The aim is a density of 2.88 g/cm³ for K3I2Cl (P-3m1), with a tolerance of 0.01 g/cm³. The required biaxial strain in the (11-20) plane is located by a series of r2SCAN calculations in the unnamed plane-wave code. The settings considered here are restricted to -2.4, -1.2, 0, +1.2 and +2.4 %.

A first calculation at 0 % gives 2.83 g/cm³. It is known that stretching a crystal usually lowers its density. With the current value too low, the calculation was therefore repeated at -2.4 %, which yielded 2.92 g/cm³. A linear estimate from the last two runs places the target near -1.3 %. The closest setting available is -1.2 %, and it yields 2.88 g/cm³. The target is thus reached within the tolerance, and the search was completed after three runs.